## A wanted bulk modulus and where to find it among crystals that contain arsenic

Our task is to find, among 11 crystals that contain arsenic, a crystal with a bulk modulus of 69.4 GPa, within 1.0 GPa. Each candidate is calculated in turn with PET-OMat-S, using UPET.

The following table summarises the mean nearest-neighbour distance for all candidates, as obtained in earlier calculations.

\begin{tabular}{lrr}
\hline
candidate & structure & mean nearest-neighbour distance (Å) \\
\hline
In3AsPN & P3m1 & 2.401 \\
In6SbAsP4 & Pm & 2.609 \\
Rb6AsP & P-6m2 & 3.532 \\
Al3As2P & Imm2 & 2.418 \\
GaIn3As4 & Amm2 & 2.591 \\
AlGa2As2N & I-4m2 & 2.272 \\
Ga2InAsP2 & P3m1 & 2.423 \\
Ga2In2SbAs2P & Pmm2 & 2.544 \\
Ga5InAs5P & Cm & 2.471 \\
KEuPt2As2 & P-3m1 & 2.765 \\
In4B4AsP3N4 & P3m1 & 1.830 \\
\hline
\end{tabular}

Earlier results for crystals that contain arsenic show that those with a larger mean nearest-neighbour distance mostly have a lower bulk modulus, and this guides our choice among the candidates.

For the first candidate, AlGa2As2N, the bulk modulus comes to 81.8 GPa.

Since the result is too high, Ga5InAs5P comes next. Its mean nearest-neighbour distance of 2.471 Å is larger. The calculation gives 58.4 GPa.

A linear estimate from the last two results places the target near a mean nearest-neighbour distance of 2.377 Å. Among those left, In3AsPN comes closest with 2.401 Å, and the calculation gives 62.8 GPa.

At this point the search can go no further. The rule we have followed, together with what the calculations have shown, puts the mean nearest-neighbour distance of the wanted crystal somewhere between 2.272 Å and 2.401 Å, yet none of the remaining candidates lies there. Of everything computed in the three runs, the value for In3AsPN came closest, at 62.8 GPa.